### Adjusting the biaxial strain in the (001) plane to reach a wanted volume per atom in ZnSnAs2 (I-42d)

Our target is a volume per atom of 24.09 Å³ for ZnSnAs2 (I-42d), with a tolerance of 0.02 Å³. The quantity to vary is the biaxial strain in the (001) plane. Calculations are done with LDA in CP2K. The allowed settings are -1, -0.5, 0, +0.5 and +1 %, and no others.

A first calculation at -1 % yields 24.04 Å³.
Physics helps here: stretching a crystal usually gives it more volume. The current value is too low. So we move to -0.5 %. Its result is 24.16 Å³.
No available setting meets the tolerance. The target 24.09 Å³ falls between the results for -1 % and -0.5 %, which are neighbours. We report -1 % as the closest, giving 24.04 Å³. Linear interpolation puts the target near -0.79 %.